Which biaxial strain in the (0001) plane gives Ge3I4Br2 (P-3m1) a strain normal to the plane of 1.69 %, to within 0.20 %? This is determined by calculations with optB88-vdW in CP2K. The available settings are -2, -1, +1 and +2 %, and runs at any other setting are not possible.

Starting at +1 % gives −0.82 %. The search moves to −2 %, because the value is too low and a crystal that is stretched in a plane usually gets thinner across it. At −2 % the result is 1.57 %. That meets the target of 1.69 %. Search complete.